### Adjusting thickness of a film with (010) faces to set the mean nearest-neighbour distance of NbPt2 (Immm)

For NbPt2 (Immm), the thickness of a film with (010) faces giving a mean nearest-neighbour distance of 2.7693 Å, within 0.0010 Å, was sought. The runs used MACE-MPA-0 in MACE. Runs were available for 4, 6, 8 and 9.9 Å, and only for these.

The search began at 6 Å, which gave 2.7610 Å. A second run was made at 8 Å, because the value was too low and one run did not show the direction. This run gave 2.7697 Å. This was within the tolerance, and the search ended after two runs.